At which biaxial strain in the (0001) plane does the volume per atom of Cs4CdHgTe2 (R-3m) come to 46.906 Å³, within 0.100 Å³? We settle this by calculations with PBE in VASP. Calculations are available only at the following settings: -2, -1, 0, +1 and +2 %.

A first calculation at 0 % yields 47.624 Å³.

With the result too high, we can rely on a simple physical fact: stretching a crystal usually gives it more volume. The setting that this suggests next is −1 %, and it gives 46.916 Å³.

Since this agrees with 46.906 Å³ within the tolerance, the search is complete after two runs.